SiSn (P-3m1): matching a target ionisation energy through the thickness of a hydrogen-capped film with (10-10) faces

In this example we wanted to know at which thickness of a hydrogen-capped film with (10-10) faces the ionisation energy of SiSn (P-3m1) reached 4.961 eV, within 0.020 eV. We answered this with LDA calculations in SIESTA. As a first step, done beforehand, the crystal structures had been relaxed with HSE06. We restricted ourselves to 3.7, 7.3, 11 and 14.7 Å, because no calculations could be carried out at any other setting.

At 14.7 Å, the first calculation gave 4.474 eV. We had started at one end of the range, and the result there was already too low. Because no setting lay further out on that side, the search could only continue in the other direction. The next run used 7.3 Å and returned 4.679 eV.

The value moved toward the target but did not reach it. We went further to 3.7 Å, which gave 4.969 eV. This was within the tolerance, so the search stopped here.

For reference, every run from the steps above is collected here in the order it was carried out.

| thickness (Å) | ionisation energy (eV) |
|---|---|
| 14.7 | 4.474 |
| 7.3 | 4.679 |
| 3.7 | 4.969 |